The aim is to find the biaxial strain in the (001) plane at which the volume per atom of Ge5SnN8 (Pm) equals 12.771 Å³ to within 0.030 Å³. Calculations were performed with PBEsol in VASP. The computed settings are restricted to -3.6, -2.4, -1.2 and 0 %.

At −2.4 %, the first calculation yields 12.579 Å³. It is known that stretching a crystal usually gives it more volume. As the value so far is too low, the next run used 0 % and yielded 12.995 Å³.

The last two results, connected by a straight line, meet the target at about −1.3 %. At −1.2 %, the closest available setting, the result is 12.791 Å³. This meets the target within the tolerance, so the search terminates.